The question addressed here is which of 9 crystals that contain oxygen reaches a minimum direct gap of 4.64 eV, allowing a deviation of 0.07 eV. Candidates were calculated singly with SCAN in VASP 6.6.1. Structural relaxation was carried out beforehand with PBEsol, and the resulting structures were used without further change.

The following table gives the previously known mean atomic mass for every candidate.

<table>
<tr><th>candidate</th><th>structure</th><th>mean atomic mass (u)</th></tr>
<tr><td>ZrTi2Pb3O9</td><td>Pmm2</td><td>64</td></tr>
<tr><td>Sr2ScTaO6</td><td>C2/c</td><td>50</td></tr>
<tr><td>HfSi3O8</td><td>C2/m</td><td>33</td></tr>
<tr><td>Si3GeO8</td><td>Pmmm</td><td>24</td></tr>
<tr><td>AlCuO2</td><td>R-3m</td><td>31</td></tr>
<tr><td>ZnAlInO4</td><td>R3m</td><td>39</td></tr>
<tr><td>Cs2PbO3</td><td>Cmcm</td><td>87</td></tr>
<tr><td>AlInO3</td><td>R3c</td><td>38</td></tr>
<tr><td>Zr3TiO8</td><td>P-4m2</td><td>37</td></tr>
</table>

The selection is guided by earlier results for crystals that contain oxygen: in these, a higher mean atomic mass mostly goes with a smaller minimum direct gap.

1. For ZnAlInO4, the first candidate, the calculated minimum direct gap is 2.31 eV.
2. The next candidate is Si3GeO8, selected for its lower mean atomic mass of 24 u, since the previous value was too low. Its result is 4.65 eV.

This crystal meets the target within the tolerance and is the one sought.